Identifying a crystal among crystals that contain magnesium with a required effective electron mass

Which of 11 crystals that contain magnesium has an effective electron mass of 0.345 mₑ, within 0.008 mₑ? The effective electron mass is calculated for one candidate at a time with PBE+D3 in SIESTA 5.4.2. The crystal structures had been relaxed beforehand with PBEsol.

Values of the band gap, known from earlier calculations, are listed for all candidates below.

```
candidate    structure  band gap (eV)
MgSiN2          Pna2_1           4.21
Mg2Cd2HgS5         R3m           1.17
Mg3Al2O6           R3m           3.63
MgZn4S5            R3m           2.58
MgZn3HgS5          R3m           1.21
MgZn2Cd2Te5       Imm2           1.31
Mg2ZnCdO4        P-4m2           1.47
Mg5ZnO6           C2/m           3.76
Mg2SiGeN4         P2_1           3.52
MgSiO3              Cm           1.51
Mg3CdTe4         P-43m           2.05
```

The selection is guided by a trend seen in earlier results for crystals that contain magnesium: those with a larger band gap tend to have a larger effective electron mass.

For the first candidate, Mg2ZnCdO4, the effective electron mass comes out as 0.248 mₑ. The last value being too low, Mg3CdTe4 follows, with a larger band gap of 2.05 eV. It returns 0.155 mₑ. For Mg3CdTe4, the result departs from the target despite the trend, which indicates that factors other than band gap play a part. The search goes on. Being too low, the last result points to a larger band gap. Mg5ZnO6, with 3.76 eV, is calculated next and gives 0.328 mₑ. The straight line through the two most recent results reaches the target near a band gap of 3.93 eV. MgSiN2, with 4.21 eV, is the closest candidate left. Its result is 0.348 mₑ. Since the value is sufficiently close to the target of 0.345 mₑ, this is the crystal that was being looked for. The search required four runs.